The question here is which of 9 films with (11-20) faces that contain germanium has an ionisation energy of 4.952 eV, within 0.010 eV, with the ionisation energy calculated for one candidate at a time at the PBEsol level in SIESTA 5.4.2. The table below lists the band gap of each candidate, taken from earlier calculations.

```
candidate          crystal structure             film  band gap (eV)
SiGe3(11-20)                    P3m1  5.9 Å, H-capped            2.1
Si3Ge2C(11-20)                  P3m1            3.6 Å            0.5
ZnGeO3(11-20)                    R-3            5.0 Å            2.1
Mg2GeSe3(11-20)                P-3m1            7.9 Å            1.2
SiGe2Sn(11-20)                   R3m  4.1 Å, H-capped            2.0
Si3GeSn2C4(11-20)                R3m            3.4 Å            0.7
Ge(11-20)                   P6_3/mmc  8.1 Å, H-capped            1.5
Si3Ge(11-20)                     R3m  7.8 Å, H-capped            1.1
Ge3Sn(11-20)                     R3m  6.3 Å, H-capped            1.1
```

Since earlier results for films with (11-20) faces that contain germanium show that those with a larger band gap mostly have a higher ionisation energy, the band gap of each candidate offered a guide to where its ionisation energy would lie.

The first calculation, for SiGe2Sn(11-20), returns 4.893 eV. Because the last value is too low, SiGe3(11-20) is chosen next for its larger band gap of 2.1 eV, yielding 4.949 eV. The crystal thus satisfies the requirement, and the search concluded after two runs.